# The biaxial strain in the (110) plane at which Sr2ZnMoO6 (Fm-3m) reaches a chosen band gap

Using PBE in VASP, I searched for the biaxial strain in the (110) plane at which the band gap of Sr2ZnMoO6 (Fm-3m) equals 2.066 eV, within a tolerance of 0.010 eV. Please keep in mind that the runs are restricted to -3, -2, -1 and 0 %.

At 0 %, the first calculation gave 2.132 eV.

With the extreme setting of the first run giving too high a result, every remaining candidate lay on a single side of it. Of these, −1 % was tried next, and the calculation returned 2.062 eV.

With this result the target is met within the tolerance, after two runs.